We look for the share of Ge replaced by Pb that brings the mean nearest-neighbour distance of GeSe (R-3m) to 2.6108 Å, within 0.0100 Å, using rVV10 calculations in the unnamed plane-wave code. Only the settings 0, 25, 50, 75 and 100 % are available for calculation.

The first run, at 50 %, gives 2.7449 Å. That is too high, and one run does not show which way to go, so we try 25 %. It gives 2.6370 Å.

The change moved the result toward the target but not all the way. A run at 0 % gives 2.6092 Å. That is within the tolerance, so the search stops here.